We looked for the compressive stress along x that brings the shortest interatomic distance of ZnO (wurtzite) to 1.979 Å, with a tolerance of 0.001 Å, using r2SCAN in the unnamed code. The calculations could be done at -8, -5, -3, -1 and 0 GPa only.

The first run, at 0 GPa, gives 1.970 Å.

The value from the first run, at the extreme setting, was too low. With only one direction left to go, we moved on to -1 GPa. This run gave 1.972 Å.

Drawing a straight line through the last two results puts the target near -4.5 GPa, so we ran the closest available setting, -5 GPa, and got 1.979 Å.

This is close enough to 1.979 Å, and we are done after three runs.